**The band gap of Cd4Se3S (Cm) as a function of thickness of a film with (010) faces**

The aim is to find the thickness of a film with (010) faces that brings the band gap of Cd4Se3S (Cm) to 1.66 eV, within 0.04 eV. Each run is a revPBE+D3(BJ) calculation in GPAW 26.7.0. Structural relaxation was done beforehand, with PBEsol. For reference, the available settings are 4.3, 6.4, 8.5 and 10.6 Å, and no others.

We begin at 8.5 Å, which gives 1.81 eV.

This is too high. One run does not show which way to go, so a second run is made at 6.4 Å. It gives 1.99 eV.

Since the change went away from the target, the next setting is 10.6 Å, in the other direction. It yields 1.66 eV.

This falls within the tolerance, so the search is complete.